## Determination of the strain along [010] under uniaxial stress that sets the mean nearest-neighbour distance of Si (Cmcm)

To find the strain along [010] under uniaxial stress giving Si (Cmcm) a mean nearest-neighbour distance of 2.339 Å (tolerance 0.002 Å), a series of PBE calculations was run in VASP 6.6.1. Permitted settings for the runs: -3.6, -2.4, -1.2 and 0 %.

At 0 %, the calculated value is 2.353 Å. The last value is too high. Because stretching a crystal usually moves its atoms apart, the search moves to −1.2 %. The result there is 2.340 Å. The result is within the tolerance, so no further runs are needed. Total: two runs.